Among 11 elemental crystals, we look for one with an elastic constant C11 of 183 GPa within 20 GPa. The elastic constant C11 is calculated for one candidate at a time with PET-OMAD-S in UPET 0.3.1. Earlier calculations provide the volume per atom for every candidate. The following table collects these values.

| candidate | structure | volume per atom (Å³) |
|---|---|---|
| Si | I4/mmm | 21.1 |
| Sr | bcc | 51.1 |
| Nb | bcc | 17.5 |
| Mg | I4/mmm | 22.4 |
| Sn | fcc | 26.3 |
| Mg | hcp | 22.4 |
| Sn | Pm-3m | 27.8 |
| Sb | P6/mmm | 28.1 |
| Cr | bcc | 11.1 |
| Re | fcc | 14.6 |
| Mg | fcc | 22.5 |

Earlier results are available for elemental crystals. They show that the elastic constant C11 mostly falls as the volume per atom rises, so a larger volume per atom points to a lower elastic constant C11. This guides the selection.

The search starts with Sb, which gives 96 GPa. The result is below the target. A smaller volume per atom is chosen next: Mg (I4/mmm), with 22.4 Å³, which gives 32 GPa. Contrary to the expected trend, Mg (I4/mmm) lies further from the target. The volume per atom alone does not decide the outcome. Since the value is too low, Re is taken next for its smaller volume per atom of 14.6 Å³. The result is 532 GPa. A linear estimate from the last two results places the target near a volume per atom of 20.0 Å³. The closest remaining candidate is Si, at 21.1 Å³, which gives 112 GPa. Since the value is too low, Nb is taken next for its smaller volume per atom of 17.5 Å³. The result is 196 GPa. This crystal meets the target within the tolerance. The search is complete.